Finding the share of In replaced by Ga that gives In2SeS (single layer) the wanted lattice parameter b

The question is at which share of In replaced by Ga the lattice parameter b of In2SeS (single layer) reaches 19.27 Å, within 0.06 Å. We answer it with PBEsol calculations in GPAW. The set of possible runs is limited to 0, 33.3, 66.7, 83.3 and 100 %.

Our first setting is 66.7 %, and it gives 19.49 Å. That's too high, but one run doesn't tell us which way to go, so we try 33.3 % next. It gives 19.91 Å. If we draw a straight line through the last two runs, it reaches the target at about 84 %. The nearest setting we can use is 83.3 %, and that gives 19.28 Å. That meets the target of 19.27 Å within the tolerance. The search took three runs in total.

For reference, here is every run in the order it was made.

| share replaced (%) | b (Å) |
|---|---|
| 66.7 | 19.49 |
| 33.3 | 19.91 |
| 83.3 | 19.28 |